The question was at which share of Ge replaced by Ti the longitudinal speed of sound of Ge2N2O (Cmc2_1) would come to 5.935 km/s, with a tolerance of 0.060 km/s. Calculations with PBEsol in VASP were used to answer it. Runs were limited to 25, 50, 75 and 100 %, and the answer was sought among these settings only.

At 75 %, the first calculation gave 6.407 km/s. Because the value was too high and one run could not tell the direction, the next run was placed at 25 %. It gave 5.895 km/s.

With this result inside the tolerance, the search was complete after two runs. From interpolation between the runs, the setting for exactly 5.935 km/s was estimated at about 28.9 %.